The task is to find, among 14 crystals of space group P3m1, one with a transverse speed of sound of 4.80 km/s ± 0.10 km/s. The candidates are calculated one after another with PET-OMat-S in UPET.

Values of mean nearest-neighbour distance, known from earlier calculations, are as follows for each candidate.

```
candidate     mean nearest-neighbour distance (Å)
Ta2CrMoP4                                   2.448
YScInN3                                     2.333
CoSnN2                                      2.014
TiVC                                        2.060
ZrTaNbN3                                    2.217
ZrNb3Mo2C3                                  2.178
B3SbAsP                                     2.058
In8Sb3As4N                                  2.640
Cr3Al2WC2                                   2.162
Co3Ni5Si2Ge2                                2.345
In2CS                                       2.301
GaTlBi2                                     2.866
CoNiPCl                                     2.212
HfSi5SnC5                                   1.972
```

For crystals of space group P3m1, earlier results suggest that a larger mean nearest-neighbour distance usually comes with a lower transverse speed of sound, so the choice follows that trend.

1. The search begins with ZrNb3Mo2C3, and the result is 3.20 km/s.
2. Since the value falls short of the target, we turn to a crystal with a smaller mean nearest-neighbour distance, CoSnN2 (2.014 Å). Its result is 2.17 km/s.
3. The rule of thumb fails for CoSnN2, whose result moved away from the target. The mean nearest-neighbour distance is a guide, not a complete description, and further candidates are needed. A candidate with a smaller mean nearest-neighbour distance should bring the value up. The next one is HfSi5SnC5, whose mean nearest-neighbour distance is 1.972 Å, and it gives 4.83 km/s.

Its result lies within the tolerance, so this is the crystal that was looked for.